The aim is to find the strain along [010] under uniaxial stress at which the uniaxial stress of Lu2ScAlO6 (C2/m) reaches 3.7 GPa, within 0.8 GPa. Calculations with r2SCAN in the unnamed code are used to answer this. Calculations are available only at the settings -3, -1.5, +1.5 and +3 %.

The search begins at -3 %, where the result is -8.4 GPa. The value so far is too low. Since more stretching needs more tensile stress, the next run used -1.5 %, which gave -4.1 GPa.

From the last two runs, a linear estimate puts the target at roughly +1.2 %. At +1.5 %, the nearest setting available, the result is 4.0 GPa. That result is within the tolerance, and the search is complete after three runs.